Finding the right thickness of a film with (100) faces for a target electron affinity in AlAgHg2S4 (I-42m)

At which thickness of a film with (100) faces does the electron affinity of AlAgHg2S4 (I-42m) come to 5.2 eV, within 0.1 eV? I tried to answer this with LDA calculations in CP2K 2026.2. The geometries were relaxed beforehand, using HSE06. Only the following settings could be computed: 5.8, 8.6, 11.5 and 14.4 Å.

The first calculation, at 5.8 Å, comes out at 4.4 eV. Because I had started at an extreme setting and fallen short, there was only one direction left to go. I moved to 8.6 Å and obtained 4.9 eV. The last step helped but was not enough. Going on to 11.5 Å, I obtained 5.2 eV. This falls within the tolerance, and I stopped there.